Which of these 14 films that contain oxygen has a band gap of 3.088 eV, within 0.200 eV? We calculate the band gap one candidate at a time with r2SCAN in the unnamed code.

Here is the mean nearest-neighbour distance of every candidate, as found in earlier calculations.

\begin{tabular}{lrrr}
\hline
candidate & crystal structure & film & mean nearest-neighbour distance (Å) \\
\hline
Cd2Ag3BiO6(010) & C2/m & 5.1 Å & 2.09 \\
ZrO2(110) & P2\_1/c & 3.6 Å & 1.98 \\
Ba2LuCu3O6(101) & P4/mmm & 10.9 Å & 2.03 \\
GeO2(110) & rutile & 6.3 Å & 1.81 \\
InMoO4(010) & Cmmm & 6.8 Å & 1.99 \\
MgHfIn2O6(11-20) & P-3m1 & 3.5 Å & 2.03 \\
Ba2Cu2O3(100) & C2/m & 6.5 Å & 1.97 \\
In2O3(0001) & R-3c & 4.8 Å & 2.03 \\
KClO3(11-20) & R3m & 17.1 Å & 1.76 \\
Sr2CoCu2S2O2(100) & I4/mmm & 7.6 Å & 2.21 \\
NbVO5(010) & Cm & 9.2 Å & 1.73 \\
AlBiO3(11-20) & R-3 & 7.6 Å & 1.91 \\
SnPbO3(110) & Cmcm & 6.2 Å & 2.07 \\
Ti2O(10-10) & CdI2 type & 7.7 Å & 2.06 \\
\hline
\end{tabular}

We lean on earlier results for films that contain oxygen, in which a larger mean nearest-neighbour distance mostly goes together with a smaller band gap.

Our first calculation, for Ba2Cu2O3(100), gives 2.018 eV. To bring the value up to the target, we chose a crystal with a smaller mean nearest-neighbour distance, namely AlBiO3(11-20) at 1.91 Å. The result is 3.075 eV. So this is the crystal we were looking for, and the search ends after two runs.